### Finding the pressure that gives Pt3Sn (Cu3Au type) a target density

For Pt3Sn (Cu3Au type), find the pressure that gives a density of 18.24 g/cm³, to within 0.03 g/cm³. You compute each setting with r2SCAN in VASP. You can run the calculation only at 0, 2.5, 5 and 7.5 GPa.

The search begins at 0 GPa, which gives 17.87 g/cm³.

So far the result is too low. We know that pressure raises the density. This tells us which side to search, and the next run uses 5 GPa, which gives 18.25 g/cm³.

That meets the target within the tolerance. The search ends here, after two runs.